KF (rock salt): the pressure is sought at which the band gap equals 9.77 eV within 0.06 eV. Runs use G0W0@PBE in VASP. Structures: relaxed with r2SCAN prior to these calculations. Runs are available only at 0, 4, 8 and 12 GPa.

First run, at 12 GPa: 10.94 eV. Run one sat at the edge of the available settings and came out too high. With one side left to search, 4 GPa is next. Result: 10.28 eV. From a straight line through the two latest results, the target is expected near −2.2 GPa. At 0 GPa, the nearest setting available, the result is 9.79 eV. The target is 9.77 eV, and this result is within tolerance. The search ends after three runs.